This search goes through 9 films that contain gallium one at a time, calculating the ionisation energy with HSE06 in VASP 6.6.1, until one reaches 5.539 eV within 0.070 eV. All structures were relaxed with PBEsol before these calculations.

The band gap of each candidate is already known from earlier calculations:

```
candidate,crystal structure,film,band gap (eV)
GaInAsP(11-20),R3m,4.1 Å,2.431
Ga2HgSe2(010),–,"9 Å, Se at the surface",1.398
Ba9GaIn2N9(0001),–,"8 Å, In at the surface",1.423
GaIn2As2P(11-20),P3m1,8.3 Å,1.821
AlGaPN(11-20),P3m1,5.3 Å,2.002
Ga2InSb2P(010),Imm2,4.3 Å,0.919
GaInAs2(11-20),P3m1,10.3 Å,1.646
Ga4InAs5(100),I-4,4.6 Å,1.005
Sc2GaN3(001),I4/mmm,19.7 Å,1.391
```

Earlier results for films that contain gallium suggest that the ionisation energy is mostly higher where the band gap is larger, and the search uses this as a guide.

The first candidate is Ga2HgSe2(010), with an ionisation energy of 5.245 eV.

The result is below the target, so we moved to GaInAs2(11-20), whose band gap is larger at 1.646 eV. It gives 5.366 eV.

Linearly, the target should lie at a band gap of about 2.001 eV. The nearest remaining crystal is AlGaPN(11-20) (2.002 eV), which gives 5.967 eV.

A straight line through the last two results puts the target at a band gap of about 1.748 eV. Of those left, GaIn2As2P(11-20) comes nearest (1.821 eV), and it gives 5.439 eV.

The closest result was 5.439 eV, obtained for GaIn2As2P(11-20). That is not close enough, as the results and the guiding rule indicate a band gap between 1.821 eV and 2.002 eV, and no candidate left untried lies in that range. The search therefore closes without a result.